Which of 11 crystals of two elements has a volume per atom of 21.960 Å³, within 0.900 Å³? We calculated the volume per atom with vdW-DF-C09 in SIESTA, one candidate at a time.

The table gives the mean atomic mass, known beforehand for all candidates.

```
candidate           mean atomic mass (u)
PdBi (NiAs type)                   157.7
LaAu (CsCl type)                   167.9
SiC (R3m)                           20.0
GaS (P6_3/mmc)                      50.9
CuO (wurtzite)                      39.8
GaBi (zinc blende)                 139.4
Ni3Pt (Cu3Au type)                  92.8
TiAu (P4/nmm)                      122.4
SnSe2 (CdI2 type)                   92.2
AlB2 (P6/mmm)                       16.2
SnPb (Cm)                          163.0
```

Among crystals of two elements, a higher mean atomic mass mostly goes with a larger volume per atom, according to earlier results. This trend guided the search. The first calculation, for GaBi, gives 32.597 Å³. To lower the result, we chose SnSe2, whose mean atomic mass is lower (92.2 u). This gives 25.439 Å³. The value is too high. The next candidate, GaS, has a lower mean atomic mass of 50.9 u and gives 21.559 Å³. The result is within the tolerance, so the search ends with this crystal after three runs.